At what pressure does the minimum direct gap of CsKMgSe2 (P-4m2) come to 1.667 eV, within 0.020 eV? This is settled by calculations with VASP 6.6.1 using LDA+SOC. The crystal structures used here had previously been relaxed with r2SCAN. In practice this question can only be addressed at 0, 1.5, 3 and 4.5 GPa, since these are the only settings at which runs are possible.

The search begins at 0 GPa, where the result is 1.472 eV.

A value that is too low at the very end of the range leaves only the settings on one side to be tried, and the search accordingly moved to 1.5 GPa, where the result was 1.678 eV.

Since this meets the target of 1.667 eV within the tolerance, the search ended here, having required two runs in all.

Exactly 1.667 eV would, by interpolation between the runs, be attained near 1.42 GPa.